Calculations at the HSEsol level in the unnamed plane-wave code were used to locate the strain along [0001] under uniaxial stress at which MgZnO2 (R-3m) attains a minimum direct gap of 4.09 eV, to within 0.01 eV. The crystal structures used in these calculations had previously been relaxed at the PBEsol level. Runs can be carried out only at -2, -1, 0, +1 and +2 %, with no intermediate settings.

The first run, at 0 %, gives 4.01 eV. With the value below the target and only one point available, we added a run at −1 %, which yields 4.07 eV. This moves toward the target without reaching it, and the next run, further on at −2 %, yields 4.12 eV. Neither −2 % nor −1 %, which are adjacent among the available settings, brings the result within the tolerance, even though the target of 4.09 eV lies between their results. The closest is −1 %, with 4.07 eV. On a straight line between the two results, the target would be reached at about −1.4 %.